In this example we ask at which pressure the minimum direct gap of LiNbO3 (R3c) reaches 3.51 eV, within 0.01 eV. We answer the question with calculations using LDA in GPAW. Before these calculations were made, the structures were relaxed with PBEsol. The available settings are limited to 0, 1.5, 3 and 6 GPa, and the answer must be sought among these.

At 0 GPa, the calculated value is 3.48 eV.

With the first run at an end of the range and its result too low, the remaining candidates lie on one side. 1.5 GPa is run next and gives 3.51 eV. Since this value is close enough to the target of 3.51 eV, the search is complete. It took two runs.